Which of 11 crystals that contain indium has an effective hole mass of 1.02 mₑ, within 0.03 mₑ? Each candidate is calculated in turn. The calculations use r2SCAN in GPAW 26.7.0. The structures used here come from an earlier relaxation with PBEsol.

For each candidate, the band gap is known from previous calculations. The table collects these values.

```
candidate    structure  band gap (eV)
AlInAsP     I2_12_12_1          1.742
AlInP2             R3m          1.679
In4AsP3             Cm          0.801
CsInO2        P6_3/mmc          2.758
Al2GaIn3P6        P3m1          1.245
AlIn3P4            R3m          1.539
AlGaIn2S6        P-6m2          0.833
AlGaInP3          Imm2          1.841
In3AsP2         Cmc2_1          0.835
Ga2InP3          I-4m2          1.697
AlInO3             R3c          3.103
```

Earlier results cover crystals that contain indium. In them, a larger effective hole mass usually accompanies a larger band gap. That trend guides which candidate comes next.

The first candidate is In3AsP2. Its effective hole mass comes out at 0.16 mₑ. The result is below the target. So a crystal with a larger band gap comes next: AlInP2, at 1.679 eV. It yields 0.28 mₑ. Too low. The next pick is CsInO2, whose band gap is larger, at 2.758 eV. The result is 1.00 mₑ. It matches the target of 1.02 mₑ. The search stops after three runs.